Using r2SCAN in the unnamed plane-wave code, candidates from 10 tantalum-doped crystals are calculated one after another to find a maximum gap near the Fermi level of 2.423 eV, within 0.100 eV. Each candidate's distance to the site's neighbours, known from earlier calculations, appears in the following table.

| candidate | crystal structure | defect | mean distance to neighbours (Å) |
|---|---|---|---|
| ZnSnO3 | R-3 | Ta-doped, cell of 40 atoms | 2.01 |
| SrZrO3 | Pnma | Ta-doped, cell of 40 atoms | 2.02 |
| NbGaO4 | P2/c | Ta-doped, cell of 48 atoms | 2.00 |
| Mg3WN4 | Pmn2_1 | Ta-doped, cell of 32 atoms | 1.94 |
| NbVO5 | Cm | Ta-doped, cell of 28 atoms | 2.00 |
| GaP | zinc blende | Ta-doped, cell of 32 atoms | 2.43 |
| Sr3V2O8 | R-3m | Ta-doped, cell of 26 atoms | 1.84 |
| Sr2ZnMoO6 | I4/m | Ta-doped, cell of 40 atoms | 1.98 |
| MgZr2PbS6 | Pmm2 | Ta-doped, cell of 30 atoms | 2.42 |
| LaNbO4 | I4_1/a | Ta-doped, cell of 48 atoms | 1.87 |

Earlier results for tantalum-doped crystals show that those with a larger distance to the site's neighbours mostly have a smaller maximum gap near the Fermi level, and this guides the choice.

Starting with Ta-doped NbVO5, the calculation gives 2.079 eV.

With the result too low, Ta-doped Sr2ZnMoO6 is chosen for its smaller distance to the site's neighbours of 1.98 Å. It yields 2.378 eV.

With this result, the crystal sought has been found.